### Which pressure gives KNaO (half-Heusler) the band gap I wanted

To find the pressure that brings the band gap of KNaO (half-Heusler) to 3.23 eV (within 0.05 eV), I ran a series of r2SCAN calculations in VASP. The only settings I can do runs at are 0, 5, 10, 15 and 20 GPa.

First I tried 0 GPa. That gives 2.27 eV. A run at one limit of the range gave a value that is too low. The search can only move inward from there. Next comes 5 GPa, with a result of 2.60 eV. Fitting a straight line to the last two points puts the target near 14.5 GPa, so I ran the closest available setting, 15 GPa, and got 3.08 eV. A straight line through the last two runs reaches the target at about 18.1 GPa. The nearest setting I can use is 20 GPa, which gives 3.25 eV. This one is on target: 20 GPa gives 3.25 eV. In total I needed four runs.

I've put every run from above into the table below, in chronological order.

| pressure (GPa) | band gap (eV) |
|---|---|
| 0 | 2.27 |
| 5 | 2.60 |
| 15 | 3.08 |
| 20 | 3.25 |